Here 11 crystals of space group P-6m2 are searched for a density of 9.43 g/cm³, within 0.30 g/cm³. PBE runs in VASP take them one after another.

Candidates with their known mean atomic mass:

\begin{tabular}{lr}
\hline
candidate & mean atomic mass (u) \\
\hline
ZnBeTeO & 54.50 \\
NaB4 & 13.25 \\
Hf2H5 & 51.72 \\
FePt2 & 148.67 \\
SiBN & 17.63 \\
ScInTeSe & 91.59 \\
Si & 28.09 \\
Nb2SnSe & 95.87 \\
Ru3B5 & 44.66 \\
SiSn2 & 88.50 \\
Sb2As2C & 81.08 \\
\hline
\end{tabular}

Among crystals of space group P-6m2, those with a higher mean atomic mass mostly have a higher density, according to earlier results. The choice follows that. First up: SiSn2. Result: 6.21 g/cm³. The last result is below the target, so the search moves to a higher mean atomic mass. FePt2, with 148.67 u, gives 13.98 g/cm³. The last result is above the target, so the search moves to a lower mean atomic mass. Nb2SnSe, with 95.87 u, gives 8.24 g/cm³. In total, three runs were made. Following the rule that guided the search, the results point to a mean atomic mass between 95.87 u and 148.67 u. No untried candidate has a mean atomic mass there. The closest one was Nb2SnSe, at 8.24 g/cm³. This ends the search without a match.